### Tuning the transverse strain of AlClO (Pmmn) by strain along [100] under uniaxial stress

I wanted to find the strain along [100] under uniaxial stress at which AlClO (Pmmn) had a transverse strain of -0.26 %, to within 0.05 %, and ran PBE+D3 calculations in CP2K to find it. I was limited to runs at -2, -1, +1 and +2 %, so no intermediate settings were tried.

At -1 %, the first result was 0.26 %.
The result so far was too high, and a crystal that is stretched in one direction usually shrinks across it. That pointed to +1 % as the next setting, which gave -0.24 %.
That matched the target of -0.26 % within the tolerance, so I stopped.